This section searches 10 crystals that contain zinc for one with a shear modulus of 16.4 GPa within 0.9 GPa. Each candidate's shear modulus is calculated in turn with PBEsol, using Quantum ESPRESSO 7.5. The candidates and their formation energy, as obtained in earlier calculations, are tabulated below.

| candidate | formation energy (eV/atom) |
|---|---|
| Zn2GeO4 (I-42d) | -1.601 |
| ZnCd3Te4 (P3m1) | -0.354 |
| ZnCd3TeSe3 (P3m1) | -0.516 |
| ZnSiO3 (C2/m) | -2.164 |
| HfZnAu2 (Heusler) | -0.470 |
| ZnS (R3m) | -0.824 |
| Zn3Au (Cu3Au type) | -0.128 |
| Zn2CdBr4F2 (I4/mmm) | -1.261 |
| Zn3CdS4 (P-43m) | -0.761 |
| ZnCd2HgTe4 (P-4m2) | -0.297 |

Among crystals that contain zinc, a higher formation energy has mostly gone with a lower shear modulus in earlier results. This trend is used to choose which candidate to try.

The search starts with Zn3CdS4, which gives 28.4 GPa.

Since the result is above the target, ZnCd2HgTe4 is chosen next for its higher formation energy of -0.297 eV/atom. Its result is 15.6 GPa.

This crystal is therefore the one being looked for.